Among 8 carbon interstitials, the search looks for one whose defect formation energy comes to 1.756 eV, give or take 0.100 eV, calculating candidates one by one with PET-OMAD-S in UPET. Previous calculations supply the starting point here, namely the maximum shift of a host atom of each candidate:

```
candidate   crystal structure                                                                   defect  max. shift of a host atom (Å)
TiAg                   P4/nmm                                         C interstitial, cell of 33 atoms                          0.162
W                         bcc                                         C interstitial, cell of 33 atoms                          0.359
CaMgSi2Ge2                R3m                                         C interstitial, cell of 25 atoms                          0.714
NbRu6Mo                P4/mmm  C interstitial, +2% biaxial strain in the (001) plane, cell of 33 atoms                          0.112
InNi2CuSb                P3m1                                         C interstitial, cell of 31 atoms                          0.958
Pt4Si3Ge                   Pm                                         C interstitial, cell of 33 atoms                          0.790
NbMo2CN2                P-6m2                                         C interstitial, cell of 25 atoms                          0.717
TaNbVC3                  P3m1                                         C interstitial, cell of 25 atoms                          0.416
```

In earlier calculations on carbon interstitials, a larger maximum shift of a host atom has mostly been accompanied by a higher defect formation energy, which gives the search a sensible direction. The first candidate is the C interstitial in NbMo2CN2, and its defect formation energy comes out at 5.171 eV. Being too high, the result points towards a smaller maximum shift of a host atom, so the C interstitial in TiAg is tried next. Its maximum shift of a host atom is 0.162 Å, and it yields -0.457 eV. Following a straight line through the last two points leads to a maximum shift of a host atom of about 0.380 Å. The best match left is the C interstitial in W, with 0.359 Å, and the calculation returns 1.781 eV. That falls inside the tolerance, so this is the crystal the search set out to find.